Target band gap of SnSiO4 (Cmmm): scan over biaxial strain in the (100) plane

We searched for the biaxial strain in the (100) plane that brought the band gap of SnSiO4 (Cmmm) to 2.519 eV, within 0.030 eV, using r2SCAN+D3(BJ) calculations in the unnamed plane-wave code. All structures used here had first been relaxed with PBE. Only the settings -1.6, -0.8, 0, +0.8 and +1.6 % were accessible to the calculations.

The first run, at +1.6 %, gave 2.240 eV.

The opening run sat at one end of the range of settings, and its result was too low. That left settings on one side only, and the run at +0.8 % that followed gave 2.376 eV.

Drawing a straight line through the last two results gave about -0.04 % for the target. The run at 0 %, the nearest possible setting, gave 2.515 eV.

With this result inside the tolerance, the search was complete after three runs.